The hunt through films that contain nitrogen for a given band gap

To find which of 10 films that contain nitrogen reaches a band gap of 4.40 eV, to within 0.09 eV, the candidates go through HSE06 calculations in VASP one at a time. Earlier calculations give the mean nearest-neighbour distance of each candidate, as listed below.

| candidate | crystal structure | film | mean nearest-neighbour distance (Å) |
|---|---|---|---|
| Mg3BN3(110) | P4/mmm | 10.9 Å | 1.742 |
| InAlN2(100) | Pna2_1 | 8.6 Å | 1.887 |
| AlBN2(11-20) | R3m | 7.1 Å | 1.588 |
| ScGaN2(10-10) | R-3m | 4.5 Å | 1.922 |
| GaBN2(11-20) | P3m1 | 7.2 Å | 1.599 |
| SiN2(001) | Pa-3 | 4.4 Å | 1.576 |
| ScBN2(11-20) | P3m1 | 6.1 Å | 1.608 |
| SiGeN2O(010) | Cc | 8.5 Å | 1.673 |
| TaNO(110) | P2_1/c | 10.5 Å | 1.982 |
| AlBPN(11-20) | P3m1 | 6.3 Å | 1.689 |

The search is guided by earlier results for films that contain nitrogen, in which a larger mean nearest-neighbour distance usually came with a smaller band gap.

We begin with ScGaN2(10-10). Its band gap comes out as 0.76 eV. The result lies below the target. We move to a crystal with a smaller mean nearest-neighbour distance, SiN2(001) (1.576 Å), and get 4.46 eV. The value lies within the tolerance, which makes this crystal the answer to the search.